## Finding the share of Ni replaced by Ag that gives MgNiSb (half-Heusler) the wanted bulk modulus

The aim is to find the share of Ni replaced by Ag at which MgNiSb (half-Heusler) reaches a bulk modulus of 80 GPa, to within 1 GPa. We use PET-OMAD-S calculations, run in UPET 0.3.1. The workflow supports runs at 0, 25, 50, 75 and 100 % and at no other settings.

At 100 %, the first run gives 62 GPa.

A first run at the outermost setting gave a value that was too low. The only way to go from there is toward the other end, so we tried 75 % next and got 67 GPa.

A linear estimate based on the last two runs gives about 10 %. The closest available choice is 0 %, which yields 88 GPa.

The linear estimate from the last two runs is about 29 %. The nearest setting we can use is 25 %, and it gives 80 GPa.

That is within the tolerance, so the search stops here.